**Biaxial strain in the (110) plane as a control parameter for the in-plane stress of Ag (fcc)**

Calculations with SevenNet-0 in SevenNet are used to find the biaxial strain in the (110) plane at which the in-plane stress of Ag (fcc) is 0.66 GPa, within 0.10 GPa. Runs can be performed at -1.5, -0.75, +0.75 and +1.5 % and at no other settings.

A first calculation at +1.5 % gives 1.33 GPa. The current value is too high. It is known that more stretching needs more tensile stress. The search therefore moves to -0.75 %, which yields -0.65 GPa.

A linear estimate from the last two runs gives about +0.74 %. Since +0.75 % is the nearest available setting, it is used next, yielding 0.66 GPa. The result is within the tolerance, so the search is complete after three runs.

The table below lists every run from the preceding description, ordered by time of execution.

\begin{tabular}{lr}
\hline
strain (\%) & in-plane stress (GPa) \\
\hline
1.5 & 1.33 \\
-0.75 & -0.65 \\
0.75 & 0.66 \\
\hline
\end{tabular}